We determine the pressure at which WS2 (P6_3/mmc) has an isotopically pure lattice thermal conductivity at 300 K of 192.4 W/(m K). The tolerance is 1.0 W/(m K). Calculations use r2SCAN+D3(BJ) as implemented in VASP. Calculations are available only at 0, 2, 4 and 6 GPa.

We start at 0 GPa. This gives 185.0 W/(m K). Starting from the end of the range gives a value that falls short of the target. All remaining settings lie on one side. The next choice is 2 GPa, giving 192.5 W/(m K). The target, 192.4 W/(m K), is thus met within the tolerance. In total the search took two runs. Interpolating the runs, we estimate that 1.97 GPa would give exactly 192.4 W/(m K).